**Biaxial strain in its plane needed for a target mean nearest-neighbour distance in ZnCdCl4 (single layer)**

Target: a mean nearest-neighbour distance of 2.5322 Å for ZnCdCl4 (single layer), within 0.0005 Å. Setting varied: biaxial strain in its plane. Method: PBE in VASP. Values are available at 0, +1, +2 and +3 %. Other settings have no entries.

The search begins at 0 %, with a result of 2.5236 Å. The current value is too low. The next setting is +1 %, because stretching a crystal usually moves its atoms apart. The result is 2.5286 Å. By a straight line through the last two points, the target lies at about +1.7 %. Nearest setting: +2 %. Result: 2.5321 Å. That is within the tolerance. In total the search took three runs.